The task is to find, among 16 crystals with the wurtzite structure, a crystal whose minimum direct gap is 4.3 eV within 0.2 eV. Each candidate is calculated in turn with PBE0, using PySCF 2.15.1. The crystal structures had been relaxed with PBEsol before these calculations. Each candidate comes with its mean atomic mass, which is already known:

| candidate | mean atomic mass (u) |
|---|---|
| BP | 21 |
| AlP | 29 |
| BSb | 66 |
| BAs | 43 |
| CuCl | 49 |
| MgSe | 52 |
| AlN | 20 |
| ZnSe | 72 |
| InAs | 95 |
| AgI | 117 |
| AlSb | 74 |
| SiC | 20 |
| CdS | 72 |
| InSb | 118 |
| GaN | 42 |
| ZnS | 49 |

For crystals with the wurtzite structure, earlier results link mean atomic mass and minimum direct gap: where the mean atomic mass is higher, the minimum direct gap is mostly smaller. This trend guides the choice.

First comes SiC, whose minimum direct gap is 5.9 eV.

The result is too high. With a higher mean atomic mass of 49 u, CuCl is next and gives 2.4 eV.

The linear estimate from the last two results places the target near a mean atomic mass of 33 u. The closest candidate left is AlP (29 u), which yields 4.0 eV.

From a straight line through the two latest results, the target lies at a mean atomic mass of roughly 25 u. We take BP, with 21 u, and obtain 4.4 eV.

That meets the tolerance. The search ends here after four runs.